Among 11 films that contain germanium, the aim is to find a crystal with a net spin moment per atom of 0.299 μB, within 0.060 μB. Each candidate is calculated in turn, using PBE in VASP 6.6.1.

Each candidate's density of states near the Fermi level has been calculated before, and the table below summarizes these results.

| candidate | crystal structure | film | DOS within 0.2 eV of the Fermi level (states/eV per atom) |
|---|---|---|---|
| VNi2Pd2Si2Ge(010) | – | 12 Å, V at the surface | 0.601 |
| MoGeO4(010) | Cmmm | 6.7 Å | 0.381 |
| VGeO4(010) | Cmmm | 12.9 Å | 0.347 |
| Fe3Ge(111) | Cu3Au type | 4.2 Å | 1.093 |
| MnGaGe(001) | P4/nmm | 17.6 Å | 0.513 |
| VWMoSi2Ge(100) | – | 8 Å, V at the surface | 0.779 |
| Al2Co3Ge(100) | – | 8 Å, Ge at the surface | 0.949 |
| MnNiGe(11-20) | P6_3/mmc | 8.2 Å | 0.783 |
| Mn3Ge(0001) | P6_3/mmc | 4.2 Å | 1.203 |
| Ni6PtGe(111) | – | 8 Å, Ge at the surface | 1.535 |
| FeGe(10-10) | P6/mmm | 11.5 Å | 0.844 |

The choice is guided by earlier results for films that contain germanium, where the net spin moment per atom is mostly larger when the density of states near the Fermi level is higher.

Beginning with MnGaGe(001), the workflow obtains a net spin moment per atom of 0.744 μB. Since the result lies above the target, a crystal with a lower density of states near the Fermi level is taken next: VGeO4(010), at 0.347 states/eV per atom, which gives 0.166 μB. Drawing a straight line through the two most recent results places the target near a density of states near the Fermi level of 0.385 states/eV per atom. The nearest remaining crystal is MoGeO4(010), at 0.381 states/eV per atom, which yields 0.293 μB. This crystal satisfies the target within the tolerance, which ends the search after three runs.